The aim is to find, among 13 films with (010) faces, one with a work function of 5.046 eV, to within 0.030 eV. Candidates are calculated one after another with LDA, using the unnamed code.

Here are the mean nearest-neighbour distances of all candidates, taken from earlier calculations.

```
candidate          crystal structure                    film  mean nearest-neighbour distance (Å)
AlCu(010)                       C2/m                   4.0 Å                                2.454
CsK4(010)                       C2/m                  14.7 Å                                4.374
Si4Ge3C(010)                      Cm                   7.3 Å                                2.110
Ta10Bi2As3P5(010)                  –  8 Å, Bi at the surface                                2.544
WMoSi4(010)                     Cmmm                  11.7 Å                                2.530
WSiGe(010)                      Cmmm                  11.9 Å                                2.564
Pt2SiGe(010)                  Pmc2_1                  17.9 Å                                2.399
FeCo2Pt(010)                    C2/m                   6.4 Å                                2.392
TiNbO4(010)                     Cmmm                   6.7 Å                                1.893
Ti3Nb3S2O10(010)                   –  10 Å, S at the surface                                1.979
NiPtSi2(010)                  Pmc2_1                   5.7 Å                                2.277
Ta2AsP(010)                     Imm2                   5.0 Å                                2.487
Hf2V2SO7(010)                      –  13 Å, S at the surface                                1.971
```

In previous results for films with (010) faces, the work function is mostly smaller when the mean nearest-neighbour distance is larger. That trend guides which candidate to try.

The first candidate is Pt2SiGe(010), with a work function of 4.923 eV.

Too low, so a smaller mean nearest-neighbour distance is wanted next. NiPtSi2(010), with 2.277 Å, gives 5.027 eV.

NiPtSi2(010) meets the target with 5.027 eV, after two runs.